Calculations with PET-OMat-S in UPET 0.3.1 were used to find which of 16 crystals that contain silicon has a density of 7.45 g/cm³, within 0.20 g/cm³. We calculated one candidate at a time.

For all candidates, the mean atomic mass is known in advance, as listed below.

| candidate | mean atomic mass (u) |
|---|---|
| CoWSi2 (P4/mmm) | 74.7 |
| Ni2Pd2SiGe3 (Pm) | 72.0 |
| Si2Ge3Sn3 (Cm) | 78.8 |
| NiPt5Si3 (Amm2) | 124.3 |
| ZnCuSi2 (Pmn2_1) | 46.3 |
| TaAl5Si2C4 (P-3m1) | 35.0 |
| Lu2Ni3Si5 (Ibam) | 66.6 |
| TaSi2Ge3 (P3m1) | 75.8 |
| Mg4ZrSi2SnN8 (P1) | 29.7 |
| Co3Ir2Si10 (R-3m) | 56.1 |
| Nb8GaNi2Si (P422) | 79.9 |
| SiGe5N8 (F-43m) | 35.9 |
| Ti3MoSi4 (Pm) | 44.0 |
| In2Au3Pd2Si3 (P2/m) | 111.8 |
| Hf4TiSi2GeO16 (P-4m2) | 47.8 |
| Fe6SiGe2Sn3 (P3m1) | 72.0 |

In earlier results for crystals that contain silicon, crystals whose mean atomic mass is higher mostly have a higher density. We rely on this trend when selecting candidates. We started with Co3Ir2Si10, which gave 6.66 g/cm³. Since the value was below the target, we chose a crystal with a higher mean atomic mass. The choice was Lu2Ni3Si5, at 66.6 u, which gave 7.57 g/cm³. It is therefore the crystal that was looked for. The search required two runs.